A crystal with a maximum zone-centre phonon frequency without LO shift of 657.09 cm⁻¹, within a tolerance of 20.00 cm⁻¹, is sought among 11 crystals of three elements. Calculations are performed one crystal at a time, with PBE in the unnamed code.

The candidates and their previously known mean atomic masses are as follows.

```
candidate         structure  mean atomic mass (u)
AlW3C2             P6_3/mmc                100.42
IrMoO4                 Cmmm                 58.69
ScAl3N4               Pm-3m                 22.74
GaInSe2              P4/mmm                 85.62
GeSnO4               P2_1/c                 42.56
NbV3C4                Pm-3m                 36.72
Al2BiAs                P3m1                 84.47
TiInO3     cubic perovskite                 42.14
NbAlO4                 Pnc2                 30.65
Zr3HfO8                C222                 48.35
Na3CuBr4              P-43m                 56.52
```

Earlier results for crystals of three elements show that those with a higher mean atomic mass mostly have a lower maximum zone-centre phonon frequency without LO shift. This is used to guide the choice of candidates.

Starting with GaInSe2, a value of 140.82 cm⁻¹ was obtained.

Being below the target, the result points to a lower mean atomic mass. For NbAlO4 (mean atomic mass 30.65 u), the calculation gave 843.88 cm⁻¹.

A straight line through the last two results put the target at a mean atomic mass of about 45.25 u. Of the remaining candidates, GeSnO4 came nearest (42.56 u) and gave 740.74 cm⁻¹.

Joining the last two results by a straight line, the target corresponds to a mean atomic mass of approximately 52.22 u. The calculation for Zr3HfO8, the nearest remaining candidate at 48.35 u, gave 766.44 cm⁻¹.

Contrary to expectation, Zr3HfO8 gave a result further from the target, so the mean atomic mass cannot serve as the sole guide. Further candidates are considered. Since the value was above the target, IrMoO4 was tried next, with a higher mean atomic mass of 58.69 u. The result was 661.61 cm⁻¹.

The result lies within the tolerance, and the crystal is taken as the one that was looked for.